Search over biaxial strain in the (111) plane for a chosen density of MgO (rock salt)

This section looks for the biaxial strain in the (111) plane that gives MgO (rock salt) a density of 3.40 g/cm³, within 0.01 g/cm³. All runs use PBE in Quantum ESPRESSO. Calculations are available only at -2.4, -1.2, 0, +1.2 and +2.4 %.

Run 1 is at 0 % and gives 3.47 g/cm³.
A result that is too high calls for a change of setting. The change is chosen because stretching a crystal usually lowers its density. +1.2 % is taken next. It yields 3.40 g/cm³.
The result at +1.2 %, 3.40 g/cm³, meets the target. No further run is needed.